# Tuning the density of TiTaO4 (P-42_1m) by biaxial strain in the (001) plane

I need the biaxial strain in the (001) plane at which TiTaO4 (P-42_1m) has a density of 7.309 g/cm³, with a tolerance of 0.009 g/cm³. To find it I ran PBEsol calculations in GPAW 26.7.0 at several settings. I can run the calculation at -2.25, -1.5, -0.75 and 0 % and at no other setting.

The first run, at 0 %, gives 7.254 g/cm³. It is known that stretching a crystal usually lowers its density. The value I have is too low, so I stepped to -0.75 % on the appropriate side and obtained 7.314 g/cm³. This is close enough to the target of 7.309 g/cm³, and the search ends after two runs. By interpolation, the setting for exactly 7.309 g/cm³ is close to -0.688 %.